# Screening of crystals that contain gallium for a specified minimum direct gap

Which of 13 crystals that contain gallium has a minimum direct gap of 0.480 eV, within 0.100 eV? Candidates are calculated one by one, using PBEsol in VASP.

The candidates and their known mean atomic masses are listed below.

| candidate | mean atomic mass (u) |
|---|---|
| GaAlSb2 (Pm) | 85.06 |
| Y6ScGaN8 (C2/m) | 47.51 |
| SrLiGaP2 (I-4m2) | 45.25 |
| YAlGaN3 (Imm2) | 37.94 |
| Al2GaP3 (Imm2) | 36.10 |
| Al2Ga2SbAs3 (Fmm2) | 67.49 |
| GaAlN2 (P4/mmm) | 31.18 |
| Ga3PO7 (R3m) | 32.01 |
| CaYGaO4 (I4mm) | 37.53 |
| Ga4As3P (R3m) | 66.83 |
| AlGa4N5 (I-4) | 37.59 |
| LuGaIn2O6 (P-6m2) | 57.03 |
| AlGa2InO6 (P-3m1) | 37.72 |

For crystals that contain gallium, previous results indicate that the minimum direct gap is mostly smaller where the mean atomic mass is higher. The choice of the next candidate follows this trend.

Starting with LuGaIn2O6, the minimum direct gap comes out at 1.469 eV. The value exceeds the target. We therefore moved to Al2Ga2SbAs3, whose mean atomic mass is higher at 67.49 u, and obtained 0.651 eV. Being too high, this points towards a higher mean atomic mass. The candidate GaAlSb2, with a mean atomic mass of 85.06 u, gives 0.395 eV. That matches the target of 0.480 eV, so this is the crystal being looked for.